ZnSnSb2 (I-42d): finding the share of Sb replaced by P that gives a chosen band gap

For ZnSnSb2 (I-42d), the band gap depends on the share of Sb replaced by P. Runs with PBE0 in VASP 6.6.1 are used to find where it equals 1.287 eV, within 0.040 eV. The crystal structures had been relaxed beforehand with a different method, r2SCAN. The available runs are limited to 0, 25, 50, 87.5 and 100 %.

Starting at 100 %, we obtain 2.443 eV. The opening run sat at one end of the range of settings. Its value is too high. This leaves only the settings on one side. The search continues with 50 %, which yields 1.581 eV.

By a linear estimate, the target lies at about 33 %. The closest setting we can use is 25 %, which gives 1.276 eV. This meets the target of 1.287 eV within the tolerance. The search stops after three runs.